The aim is to identify, among 9 crystals that contain tungsten, one with a minimum direct gap of 1.774 eV within 0.020 eV. The candidates are calculated one after the other with vdW-DF-cx in SIESTA. The volume per atom of each candidate is known from earlier calculations and is listed in the table below.

| candidate | structure | volume per atom (Å³) |
|---|---|---|
| WMo3S8 | Cm | 17.5 |
| WSe2 | P6_3/mmc | 20.5 |
| W4Te3S5 | Pm | 20.6 |
| WSe2 | R3m | 20.4 |
| WTeS | R3m | 21.3 |
| WMoTe4 | P-3m1 | 25.4 |
| Li2TiWO6 | R3 | 10.1 |
| CrWO6 | Amm2 | 13.4 |
| WMo3Se2S6 | Pmm2 | 18.4 |

The selection makes use of the observation, from earlier results for crystals that contain tungsten, that a larger volume per atom is mostly accompanied by a smaller minimum direct gap.

The search begins with WTeS, and its minimum direct gap is found to be 1.483 eV. To raise the result, a crystal with a smaller volume per atom is required, and WMo3Se2S6, with 18.4 Å³, is selected. It gives 1.283 eV. The result for WMo3Se2S6 moved away from the target, contrary to the rule of thumb, so the volume per atom evidently does not account for everything. The search is continued. Since the value falls short of the target, a candidate with a smaller volume per atom is chosen, namely CrWO6 (13.4 Å³). The calculation yields 1.775 eV. This crystal meets the target of 1.774 eV within the tolerance and is thus the one that was sought. The search required three runs.